For Al2AsP (R3m), the question is which biaxial strain in the (11-20) plane brings the minimum direct gap to 2.09 eV, within 0.01 eV. Runs with PBEsol in Quantum ESPRESSO settle it. Calculations are available only at the following settings: 0, +0.5, +1 and +1.5 %.

The first run, at +1.5 %, gives 1.96 eV.

Because the opening run used a setting at the end of the range and fell short, every remaining candidate lies on a single side of it. We take +0.5 % next and obtain 2.05 eV.

A straight line through the last two points meets the target at about +0.06 %. The nearest available setting, 0 %, yields 2.09 eV.

This lies within the tolerance of the target, so the search ends after three runs.